### TiPt (CsCl type): finding the pressure that gives the wanted volume per atom

Target: a volume per atom of 14.91 Å³ for TiPt (CsCl type), within 0.03 Å³. To get there, the pressure is changed and each run is calculated in SIESTA 5.4.2 with PBEsol. The available settings are 0, 3, 6 and 9 GPa, and no others can be run.

Starting at 0 GPa, the calculation gives 15.55 Å³.

Current value too high. As pressure lowers the volume per atom, 6 GPa is the setting to try now. It gives 15.12 Å³.

The last two runs, joined by a straight line, put the target near 8.9 GPa. Next is 9 GPa, the nearest available, with 14.93 Å³.

Close enough to 14.91 Å³. Stopped after three runs.